Picking one of the crystals that contain lanthanum by its density of states near the Fermi level

Here the question is which crystal among 11 crystals that contain lanthanum reaches a density of states near the Fermi level of 0.275 states/eV per atom, within 0.020 states/eV per atom. We calculate the density of states near the Fermi level candidate by candidate with PBE in Quantum ESPRESSO 7.5. To guide the choice, the table below lists the mean atomic mass of each candidate, which is already known.

| candidate | structure | mean atomic mass (u) |
|---|---|---|
| La2Au2SnAs | P-6m2 | 144.2 |
| LaVSO2 | P4/mmm | 50.8 |
| LaSc2 | cubic Laves | 76.3 |
| LaB5P | P4mm | 32.0 |
| La2CoO4 | I4/mmm | 57.2 |
| LaLu2TiO6 | P3m1 | 63.3 |
| La2MnFeO6 | P4/mmm | 48.5 |
| LaYNi2Se6 | P4/mmm | 81.9 |
| LaRhGe3 | I4mm | 91.9 |
| BaLaNi2O6 | P4/mmm | 49.0 |
| LaZnAg | P-6m2 | 104.1 |

Earlier results for crystals that contain lanthanum show that those with a higher mean atomic mass mostly have a higher density of states near the Fermi level, and we use this to guide the choice of candidates.

The first candidate is La2CoO4, and the calculation gives 0.427 states/eV per atom. Too high. A crystal with a lower mean atomic mass should bring us closer, so we try BaLaNi2O6 with 49.0 u, which gives 0.711 states/eV per atom. Contrary to the rule of thumb, BaLaNi2O6 takes us further from the target. Clearly the mean atomic mass does not decide everything, and the search goes on. Since we are above the target, the next candidate should have a lower mean atomic mass. We choose LaB5P, whose mean atomic mass is 32.0 u, and get 0.276 states/eV per atom. This crystal is therefore the one we were looking for, and the search ends here.